**A crystal with a chosen work function among films that contain silicon**

To identify which of 11 films that contain silicon has a work function of 5.050 eV within 0.050 eV, we calculate the candidates one at a time with PBEsol in VASP.

The following table gives the mean nearest-neighbour distance of each candidate as obtained in earlier calculations.

```json
[
  {"candidate": "CaSi(100)", "crystal structure": "Cmcm", "film": "11.2 Å", "mean nearest-neighbour distance (Å)": 2.7258},
  {"candidate": "VCoNiSi3(11-20)", "crystal structure": "R3m", "film": "7.6 Å", "mean nearest-neighbour distance (Å)": 2.2746},
  {"candidate": "TiIrSi2(010)", "crystal structure": "P2_1/m", "film": "6.0 Å", "mean nearest-neighbour distance (Å)": 2.4077},
  {"candidate": "Nb3Si3GeAs2(100)", "crystal structure": "–", "film": "10 Å, Ge at the surface", "mean nearest-neighbour distance (Å)": 2.5659},
  {"candidate": "Ti2SiGe3(100)", "crystal structure": "C2", "film": "8.6 Å", "mean nearest-neighbour distance (Å)": 2.5662},
  {"candidate": "TaSiGe(0001)", "crystal structure": "P3_212", "film": "13.3 Å", "mean nearest-neighbour distance (Å)": 2.5955},
  {"candidate": "TiVSi2(010)", "crystal structure": "Cmmm", "film": "4.2 Å", "mean nearest-neighbour distance (Å)": 2.5138},
  {"candidate": "TaSiC2(11-20)", "crystal structure": "P3m1", "film": "4.8 Å", "mean nearest-neighbour distance (Å)": 1.8864},
  {"candidate": "Ga2CuSiN4(11-20)", "crystal structure": "P-6m2", "film": "8.0 Å", "mean nearest-neighbour distance (Å)": 1.8296},
  {"candidate": "Pt2Si(100)", "crystal structure": "I4/mmm", "film": "9.8 Å", "mean nearest-neighbour distance (Å)": 2.4367},
  {"candidate": "TaSi2C3(11-20)", "crystal structure": "P3m1", "film": "4.7 Å", "mean nearest-neighbour distance (Å)": 1.8616}
]
```

The choice follows a trend from earlier results for films that contain silicon: those with a larger mean nearest-neighbour distance mostly show a smaller work function.

The search begins with TaSiGe(0001), which yields 4.357 eV.

The value falls short of the target, and we choose VCoNiSi3(11-20), whose mean nearest-neighbour distance is smaller at 2.2746 Å. It gives 4.715 eV.

The last two results place the target at a mean nearest-neighbour distance of about 1.9743 Å on a straight line. Nearest among the remaining crystals is TaSiC2(11-20) (1.8864 Å), which gave 4.325 eV.

Contrary to the rule of thumb, TaSiC2(11-20) lands further from the target, which shows that mean nearest-neighbour distance is not all that counts. The search goes on. Being below the target, this points to a crystal with a smaller mean nearest-neighbour distance, and Ga2CuSiN4(11-20), at 1.8296 Å, yields 5.066 eV.

This crystal therefore matches the target of 5.050 eV, and the search stops after four runs.